We want the pressure at which the lattice parameter a of SrCdF4 (R-3m) reaches 3.8562 Å, within 0.0070 Å, and we find it with PBEsol calculations in VASP. The settings we can actually compute are 0, 4, 8 and 12 GPa, and that is the full list.

At 0 GPa, our first calculation gives 3.9574 Å. Right now we are too high. Here the physics helps: pressure usually shortens the lattice parameters. That points us to 4 GPa, which gives 3.9017 Å. Fitting a straight line to the last two results, we land at roughly 7.3 GPa. The closest setting is 8 GPa, and there we get 3.8561 Å. That falls inside the tolerance around the target, and we are done after three runs.